This section searches for the biaxial strain in the (001) plane that brings the volume per atom of Nb (bcc) to 18.271 Å³, to within 0.020 Å³, using optB88-vdW calculations in CP2K 2026.2. Only the settings -1, 0, +1 and +2 % are available for runs.

At +1 %, the first run yields 18.421 Å³. It is known that stretching a crystal usually gives it more volume. As the value obtained so far is too high, the search moves to 0 %, and the result there is 18.280 Å³. This meets the target of 18.271 Å³ within the tolerance, and no further runs are needed.